InSbTeSe2 (single layer): the biaxial strain in its plane for a given film height

Wanted is the biaxial strain in its plane at which the film height of InSbTeSe2 (single layer) comes to 6.54 Å, give or take 0.01 Å. The answer comes from calculations with PBEsol in GPAW. Results can be obtained at 0, +0.5, +1 and +2 % only.

A first calculation at 0 % yields 6.61 Å.

The first run used an end setting. Its result is too high. So the remaining candidates all lie on one side. The run at +0.5 % comes next. It yields 6.58 Å.

Joined by a straight line, the last two runs reach the target at about +1.17 %. So the next run is at +1 %, the nearest setting available. It gives 6.54 Å.

This matches the target of 6.54 Å within the tolerance. The search stops here.

The runs, in the order in which they were made, are as follows.

| strain (%) | height (Å) |
|---|---|
| 0 | 6.61 |
| 0.5 | 6.58 |
| 1 | 6.54 |